Finding the pressure for a target band gap in NbBiC2 (P6_3mc)

We look for the pressure that brings the band gap of NbBiC2 (P6_3mc) to 0.20 eV (tolerance 0.01 eV), calculating with LDA in SIESTA. The geometries used here were relaxed with PBE+D3(BJ) in a separate step. Runs are restricted to 0, 0.5, 1 and 2 GPa, and no other settings can be requested.

We start at 2 GPa and obtain 0.15 eV. 1 GPa is tried next and gives 0.20 eV. It was the only direction left, because the first run used an extreme setting and its value was too low. The result lies within the tolerance, and the search ends after two runs.